We look for a crystal among 11 crystals that contain oxygen whose band gap is 1.6 eV, to within 0.1 eV. Each candidate is calculated in turn, using PBE+D4 in CP2K. Below, the candidates are listed with their known mean atomic mass.

```
candidate,structure,mean atomic mass (u)
SrO,P6_3/mmc,52
AgBiO2,P4mm,87
GaBiO3,C2/m,65
In3Au5O4,C2/m,116
SrO,rock salt,52
CsAgO,I4/mmm,86
SrO,NiAs type,52
NaBrO3,P2_13,30
HgO,P3_221,108
Bi3Te2O,P-3m1,150
Na5In3O4,I4/mmm,44
```

The choice of candidates follows a trend seen in earlier results for crystals that contain oxygen. In these, a higher mean atomic mass usually comes with a smaller band gap.

We start with Bi3Te2O. The calculation gives 0.0 eV. The target is higher than this result. A candidate with a lower mean atomic mass is therefore chosen. HgO, at 108 u, gives 1.1 eV. A straight line through the last two results puts the target at a mean atomic mass of about 89 u. Of the crystals left, AgBiO2 comes nearest with 87 u, and it gives 0.0 eV. AgBiO2 does not follow the rule of thumb. Its result lies further from the target, so other factors besides mean atomic mass matter. Since that falls short, I pick SrO (P6_3/mmc), with the lower mean atomic mass of 52 u. Its result is 2.7 eV. The target is estimated at a mean atomic mass of about 66 u by a straight line through the last two points, and GaBiO3, with 65 u, is the closest remaining choice. It gives 1.7 eV. This matches the target of 1.6 eV within the tolerance. It is the crystal that was sought.